We are given 14 crystals that contain cadmium and need one with a band gap of 2.879 eV, to within 0.100 eV. Candidates are calculated one by one using r2SCAN in VASP. Structural relaxation was not part of these runs: it had been done before with PBEsol. The mean atomic mass of each candidate is already known and listed below.

| candidate | mean atomic mass (u) |
|---|---|
| CdFeTeO (Pmmm) | 78.0 |
| CdCu (Amm2) | 88.0 |
| Cd2SiO4 (spinel) | 45.3 |
| ZnCdO2 (P4/mmm) | 52.4 |
| CdPb2Te3 (P-3m1) | 151.6 |
| Mg2Cd2TeSeS2 (Pm) | 68.0 |
| Cd7Se2S5 (I-4m2) | 78.9 |
| MgCdAgSn (F-43m) | 90.8 |
| CdHgO2 (P3m1) | 86.2 |
| MgCdS2 (R3m) | 50.2 |
| CdSiH2O4 (Pm) | 25.8 |
| Cd2PCl (R3m) | 72.8 |
| Zn2CdHgP2Cl2 (Pmm2) | 72.1 |
| Mg3CdF8 (Cmmm) | 28.1 |

To guide the choice, we use a trend from earlier results for crystals that contain cadmium: those with a higher mean atomic mass mostly have a smaller band gap.

A first calculation on Cd2SiO4 returns 1.803 eV.

Too low, then. Next is CdSiH2O4, whose mean atomic mass of 25.8 u is lower, and it yields 2.898 eV.

That result matches the target of 2.879 eV, and the search stops after two runs.